**Search of crystals that contain phosphorus for a crystal of given minimum direct gap**

Using TPSS in VASP, I calculate the minimum direct gap of one candidate at a time, looking among 13 crystals that contain phosphorus for a value of 0.983 eV within 0.100 eV. Before these calculations, all structures were relaxed with PBE. The table shows the mean atomic mass, which is known for all candidates.

```json
[
  {"candidate": "Al2In3Sb3P2 (Imm2)", "mean atomic mass (u)": 82.6},
  {"candidate": "AlP (zinc blende)", "mean atomic mass (u)": 29.0},
  {"candidate": "Li3PO4 (Pmn2_1)", "mean atomic mass (u)": 14.5},
  {"candidate": "PdPBr (P2_12_12_1)", "mean atomic mass (u)": 72.4},
  {"candidate": "Al2In2SbAs2P (Pmm2)", "mean atomic mass (u)": 73.3},
  {"candidate": "BPC2 (P222_1)", "mean atomic mass (u)": 16.5},
  {"candidate": "Al5As4P (R3m)", "mean atomic mass (u)": 46.6},
  {"candidate": "CsBa2PCl2 (P-6m2)", "mean atomic mass (u)": 84.9},
  {"candidate": "Al4As3P (P3m1)", "mean atomic mass (u)": 45.5},
  {"candidate": "KBa2PCl2 (P-6m2)", "mean atomic mass (u)": 69.3},
  {"candidate": "Ga3InP4 (R3m)", "mean atomic mass (u)": 56.0},
  {"candidate": "RbBa2PCl2 (P-6m2)", "mean atomic mass (u)": 77.0},
  {"candidate": "AlIn5P6 (Cm)", "mean atomic mass (u)": 65.6}
]
```

I rely on a trend from earlier results for crystals that contain phosphorus: those whose mean atomic mass is higher mostly have a minimum direct gap that is smaller. Starting with Al4As3P, I obtain 1.955 eV. Too high. I pick Ga3InP4, with a higher mean atomic mass of 56.0 u, and get 1.023 eV. It matches the target of 0.983 eV, and I stop after two runs.